**Crystals that contain hafnium: screening by density**

Candidates are 9 crystals that contain hafnium. Want density at 5.5 g/cm³, within 0.3 g/cm³. PBEsol in VASP 6.6.1, one at a time. Candidates and their mean atomic mass, known in advance:

\begin{tabular}{lrr}
\hline
candidate & structure & mean atomic mass (u) \\
\hline
Sr3Hf2SnO9 & P4/mmm & 58.8 \\
Hf2WSiO8 & Pm & 58.1 \\
Zr2HfTiS2O6 & C2 & 47.4 \\
HfTi2MoN4 & Pmm2 & 53.3 \\
Hf2MoN3 & I4/mmm & 82.5 \\
Hf4NbCrN6 & P-3m1 & 78.6 \\
Zr3Hf3C5N & P31m & 73.6 \\
HfTiPb2O6 & Imm2 & 73.7 \\
HfTi2NbO8 & C222 & 41.3 \\
\hline
\end{tabular}

For crystals that contain hafnium, a higher mean atomic mass mostly goes with a higher density. That is from earlier results. We use it to pick the next candidate. Hf2MoN3 first. Result: 12.5 g/cm³. The value is too high. With a lower mean atomic mass of 41.3 u, HfTi2NbO8 is next and gives 5.5 g/cm³. This crystal is the one we wanted. Search done after two runs.